For Mn4Zn3Au (P4/mmm), find the strain along [100] under uniaxial stress at which the uniaxial stress comes to −0.06 GPa within 0.01 GPa. Each run is a calculation with MACE-MPA-0 in MACE. Only the following settings are available: -1, -0.5, +0.5 and +1 %.

At −0.5 %, the first run gives 0.03 GPa.

That is too high, and one run alone does not show which way to go, so a second run is made at +1 %. It gives −0.06 GPa.

This is within the tolerance, so the search ends here.